## Finding the biaxial strain in the (0001) plane at which Sr2TlAsI2 (P-6m2) reaches a target minimum direct gap

For Sr2TlAsI2 (P-6m2), a minimum direct gap of 0.72 eV is wanted, within 0.01 eV. The biaxial strain in the (0001) plane that gives it is found from PBE calculations in GPAW 26.7.0. Runs are possible only at 0, +0.75, +1.5 and +2.25 %.

At +1.5 %, a first value of 0.69 eV is obtained. The value is too low. Which way to go cannot be told from one run. A second run at +0.75 % gives 0.65 eV.

By a linear estimate, about +2.06 % is needed. This is rounded to +2.25 %. There, 0.72 eV is obtained. The target of 0.72 eV is therefore reached within the tolerance. The search stops here.